Search among crystals of space group R3m for a crystal with a prescribed maximum zone-centre phonon frequency without LO shift

The search concerned 13 crystals of space group R3m. A maximum zone-centre phonon frequency without LO shift of 184.9 cm⁻¹, with a tolerance of 20.0 cm⁻¹, was to be found, and the candidates were calculated one at a time at the PET-OMat-S level with UPET. The mean atomic mass was available for every candidate in advance and is tabulated below.

```
candidate	mean atomic mass (u)
In5AsP4	77.29
Ga7Sb3P4	69.80
Ge5Sn2C	76.57
In3B2As5	74.07
AlIn6As2P5	72.90
Ni4AgPdSn2	85.81
CaZnTeSe	78.01
AlIn6Sb3As4	98.63
Sc2GaIn2N5	45.93
GeS	52.34
Al2Ga2InN5	37.83
YSc3AlN5	32.08
GaIn7Sb7As	112.54
```

Earlier results for crystals of space group R3m show that those with a higher mean atomic mass mostly have a lower maximum zone-centre phonon frequency without LO shift. This is used to guide the choice of candidates. The search was started with Sc2GaIn2N5. Its maximum zone-centre phonon frequency without LO shift was found to be 621.2 cm⁻¹. A result above the target was obtained, so AlIn6Sb3As4 was selected, having a higher mean atomic mass of 98.63 u. The calculation gave 302.2 cm⁻¹. Since the last result was too high, a candidate with a higher mean atomic mass was taken. For GaIn7Sb7As (112.54 u), 194.5 cm⁻¹ was obtained. The target of 184.9 cm⁻¹ is thus met within the tolerance, and the search is concluded after three runs.